**Which of the films with (110) faces that contain antimony has the surface energy we want**

The goal is to find, among 10 films with (110) faces that contain antimony, one with a surface energy of 0.63 J/m² to within 0.04 J/m². We compute the surface energy candidate by candidate, using PET-OMAD-S in UPET.

Earlier calculations have the mean nearest-neighbour distance for all the candidates, listed below.

\begin{tabular}{lrrr}
\hline
candidate & crystal structure & film & mean nearest-neighbour distance (Å) \\
\hline
TaMo2SbN2(110) & P4mm & 6.5 Å & 2.048 \\
LaSb2(110) & Cmce & 9.0 Å & 3.006 \\
Sb4Te3Se3(110) & P-1 & 14.0 Å & 2.758 \\
Ba2AgSb(110) & Heusler & 8.7 Å & 3.472 \\
YPtSb(110) & half-Heusler & 13.9 Å & 2.758 \\
MgPtSb(110) & half-Heusler & 11.2 Å & 2.650 \\
SbO2(110) & C2/c & 10.1 Å & 1.976 \\
ScPdSb(110) & half-Heusler & 4.4 Å & 2.576 \\
Na3Sb(110) & Fm-3m & 10.7 Å & 3.108 \\
InSb(110) & zinc blende & 4.6 Å & 2.785 \\
\hline
\end{tabular}

Going by earlier results for films with (110) faces that contain antimony, those whose mean nearest-neighbour distance is larger mostly have a surface energy that is lower. That steers the next pick.

The first candidate is TaMo2SbN2(110), and it gives 1.19 J/m².

That is too high, so a crystal with a larger mean nearest-neighbour distance comes next: MgPtSb(110), with a mean nearest-neighbour distance of 2.650 Å. It gives 0.96 J/m².

The result exceeds the target, and the search turns to a larger mean nearest-neighbour distance. The choice is LaSb2(110), at 3.006 Å, which yields 0.70 J/m².

A linear estimate from the last two results suggests a mean nearest-neighbour distance of roughly 3.102 Å. The nearest remaining candidate is Na3Sb(110), with 3.108 Å, and it gives 0.37 J/m².

Between 3.006 Å and 3.108 Å: that's the mean nearest-neighbour distance the wanted crystal should have, judging by the results and the rule we followed. Unfortunately, none of the untried candidates has a mean nearest-neighbour distance in that interval, so there's nothing left to pick. Of the four runs we made, the one that got nearest was for LaSb2(110), at 0.70 J/m².